**Searching over strain along [100] under uniaxial stress for a target density in W3MoS8 (Imm2)**

For W3MoS8 (Imm2), we look for the strain along [100] under uniaxial stress that gives a density of 7.046 g/cm³ (within 0.010 g/cm³). Calculations with PET-MAD-S 1.6+D3(BJ) in UPET 0.3.1 will tell us. Our choice is limited to -4.5, -3, -1.5 and 0 %. Any other setting is outside what we can compute.

The first run is at 0 %. It gives 6.981 g/cm³.

So far the value is too low. Since stretching a crystal usually lowers its density, the search moves to −3 %. That run gives 7.122 g/cm³.

From a straight line through the last two results, we expect the target near −1.4 %. The nearest setting on offer is −1.5 %. There we get 7.051 g/cm³.

The result lies within the tolerance. The search is over after three runs.

Below, each run appears once, in the order in which it was made.

| strain (%) | density (g/cm³) |
|---|---|
| 0 | 6.981 |
| −3 | 7.122 |
| −1.5 | 7.051 |